Using VASP with PBE, we calculate the mean nearest-neighbour distance of 12 crystals of space group P3m1 that contain carbon one at a time, until one reaches 2.4619 Å within 0.0200 Å. The table below lists the mean atomic mass of each candidate, which is already known.

<table>
<tr><th>candidate</th><th>mean atomic mass (u)</th></tr>
<tr><td>K2Ge2CS</td><td>45</td></tr>
<tr><td>Nb3Mo3CN5</td><td>54</td></tr>
<tr><td>WSnC2</td><td>82</td></tr>
<tr><td>Si5C7</td><td>19</td></tr>
<tr><td>HfWCN</td><td>97</td></tr>
<tr><td>NbMoCN</td><td>54</td></tr>
<tr><td>HfV5CN5</td><td>43</td></tr>
<tr><td>HfTa3Al2C2</td><td>100</td></tr>
<tr><td>Nb2Mo2CN3</td><td>54</td></tr>
<tr><td>Ti4W3MoC4N4</td><td>59</td></tr>
<tr><td>W4MoAs4C</td><td>114</td></tr>
<tr><td>Ta2WCN2</td><td>98</td></tr>
</table>

Earlier results for crystals of space group P3m1 that contain carbon show that those with a higher mean atomic mass mostly have a larger mean nearest-neighbour distance. This guides the choice of candidates.

A first run on Nb2Mo2CN3 yields 2.2012 Å.

The value lies below the target. Next is HfWCN, whose mean atomic mass of 97 u is higher, and it gives 2.2220 Å.

With the result too low, we turn to W4MoAs4C, which has a higher mean atomic mass (114 u). Result: 2.4731 Å.

That matches the target of 2.4619 Å, and the search among crystals stops here.